### Setting the thickness of a film with (010) faces to reach a wanted electron affinity for CdGeN2 (Pna2_1)

Let us find the thickness of a film with (010) faces at which CdGeN2 (Pna2_1) reaches an electron affinity of 4.49 eV, to within 0.02 eV. We try settings one at a time, calculating each with the unnamed code at the r2SCAN level. For this exercise, a calculation can be done at 3.4, 6.9, 10.3 and 13.7 Å, but not in between or beyond these values.

We start at 3.4 Å. The result is 4.11 eV. We began at one end of the range and got a value below the target. The search can only continue in one direction now. Trying 6.9 Å gives 4.49 eV. This meets the target of 4.49 eV within the tolerance, which took two runs in all.